Using PBEsol in VASP 6.6.1, the share of Al replaced by Ga was adjusted from run to run to bring the heat capacity at 300 K of Al2O3 (R-3c) to 18.26 J/(K·mol of atoms), within 0.10 J/(K·mol of atoms). The available settings are limited to 0, 25, 50, 75 and 100 %.

The first run, at 25 %, gives 16.89 J/(K·mol of atoms). The value is below the target. With only one point the direction is unclear, so 75 % is tried next, giving 18.31 J/(K·mol of atoms).

This is within the tolerance of the target, so the search ends here. For exactly 18.26 J/(K·mol of atoms), interpolation between runs gives a setting of about 73.2 %.